**Locating a crystal with a given effective hole mass among crystals that contain germanium**

We search 10 crystals that contain germanium for an effective hole mass of 0.749 mₑ, with a tolerance of 0.040 mₑ, calculating one candidate at a time with PBE+D3(BJ) in CP2K.

From previous calculations we already know the minimum direct gap of each candidate. These values are collected in the following table.

```
candidate   structure  minimum direct gap (eV)
GeSn3S8          P2/m                      0.9
Li2CdGeO4        C2/m                      2.1
Li2GePbS4         I-4                      1.6
GeS2           P3_221                      1.8
Li2GePbSe4        I-4                      1.1
SiGeSn2O8        Cmm2                      1.0
GeSe2          P3_221                      1.1
MgGeAs2         I-42d                      0.6
SiGeSn2O8          Pm                      1.1
GeSnS4           P2/m                      0.9
```

Previous work on crystals that contain germanium shows that a larger minimum direct gap mostly comes with a larger effective hole mass, which gives us a sensible order in which to try the candidates.

1. Our first candidate, Li2GePbS4, gives 0.882 mₑ.
2. To bring the value down, we pick a crystal with a smaller minimum direct gap: Li2GePbSe4, at 1.1 eV. This gives 0.750 mₑ.

As this falls within the tolerance, the search ends with this crystal, after two runs in total.